Screening of films that contain lithium for a target minimum direct gap

The search concerns which of 11 films that contain lithium has a minimum direct gap of 1.62 eV to within 0.20 eV. Candidates are evaluated one by one using PBEsol in VASP 6.6.1. Below, the candidates are given with the mean nearest-neighbour distance known from earlier calculations.

```
candidate         crystal structure                     film  mean nearest-neighbour distance (Å)
Na3LiO2(111)                      –  13 Å, Li at the surface                                 2.37
Li2BrCl(11-20)                    –   8 Å, Cl at the surface                                 2.34
CaLi2GeO4(100)                I-42m                    7.7 Å                                 1.87
Li2CO3(001)                    C2/c                    8.4 Å                                 1.49
Li3Ag2I5(110)                     –  10 Å, Ag at the surface                                 2.87
Li2Ga2S3O(11-20)                  –    8 Å, O at the surface                                 2.00
LiAgCl2(10-10)                 R-3m                    4.3 Å                                 2.43
LiCl(110)                 rock salt                    3.6 Å                                 2.29
LiF(001)                          –  10 Å, Li at the surface                                 1.99
Na2Li3F5(001)                     –  10 Å, Na at the surface                                 2.00
Li2S(110)              antifluorite                   12.0 Å                                 2.41
```

In previous results for films that contain lithium, the mean nearest-neighbour distance and the minimum direct gap tend to move in opposite directions, so a larger mean nearest-neighbour distance is taken to indicate a smaller minimum direct gap when candidates are selected. A value of 5.20 eV is obtained for Li2CO3(001), the first candidate. The value exceeds the target, so a candidate with a larger mean nearest-neighbour distance is chosen. For LiCl(110) (2.29 Å), 5.25 eV is obtained. Against the rule of thumb, LiCl(110) gives a value further from the target. The mean nearest-neighbour distance is therefore not the only relevant factor, and further candidates are examined. A larger mean nearest-neighbour distance is sought next because the value is too high, and Li3Ag2I5(110), with a mean nearest-neighbour distance of 2.87 Å, gives 1.70 eV. With this value, the target of 1.62 eV is reached, and this crystal was taken as the answer after three runs.